Task: among 13 crystals of the Cu3Au type, locate one whose minimum optical phonon frequency lies within 3 cm⁻¹ of 119 cm⁻¹. Each candidate gets its own r2SCAN calculation in the unnamed plane-wave code.

For each candidate, the volume per atom is already known from earlier calculations. The table collects these values.

```
candidate  volume per atom (Å³)
YGa3                       19.1
NbRh3                      14.4
MnPt3                      14.9
Hf3Ag                      20.6
Co3Pt                      12.2
AgW3                       15.9
LuIn3                      23.7
InPt3                      16.2
NbPt3                      15.7
Ni3Pt                      11.9
TiGa3                      15.4
Fe3Pt                      13.1
Al3Mo                      15.1
```

The choice follows a trend from earlier results: in crystals of the Cu3Au type, the volume per atom and minimum optical phonon frequency mostly move in opposite directions, so a larger volume per atom points to a lower minimum optical phonon frequency. YGa3 goes first, with a minimum optical phonon frequency of 81 cm⁻¹. That is too low, so we move to a crystal with a smaller volume per atom: NbPt3, at 15.7 Å³. It gives 101 cm⁻¹. A straight line through the last two results puts the target at a volume per atom of about 12.6 Å³. Of the candidates left, Co3Pt comes nearest (12.2 Å³) and gives 124 cm⁻¹. Linear estimate: a volume per atom of about 13.0 Å³. Nearest remaining candidate: Fe3Pt (13.1 Å³). Result: 117 cm⁻¹. The result meets the target of 119 cm⁻¹, so this crystal is the answer.